Finding the biaxial strain in the (0001) plane that gives WMo3Se2S6 (P3m1) a chosen volume per atom

The aim of this experiment is to find the biaxial strain in the (0001) plane at which WMo3Se2S6 (P3m1) has a volume per atom of 18.442 Å³, with a tolerance of 0.040 Å³. The runs use PBE+D3(BJ) in GPAW 26.7.0. The possible settings for a run are limited to 0, +1, +2 and +3 %, so the answer has to be found among these values.

Starting at 0 %, the result is 17.854 Å³. So far the result is too low. It is known that stretching a crystal usually gives it more volume. The search therefore continues with +2 %, and the calculation returns 18.448 Å³. With this the target of 18.442 Å³ is met within the tolerance, and the search is complete.